We ask at which strain along [0001] under uniaxial stress the volume per atom of Si5Ge5Sn2C2 (R3m) reaches 20.044 Å³, within 0.020 Å³. We answer this with PET-MAD-S 1.6 calculations in UPET. Calculations are available only at -2, -1, 0, +1 and +2 %.

The initial setting is 0 %. It yields 19.817 Å³.

The current result is too low. It is known that stretching a crystal usually gives it more volume. This points to +2 %, which yields 20.055 Å³.

The search is complete after two runs, as this result lies within the tolerance.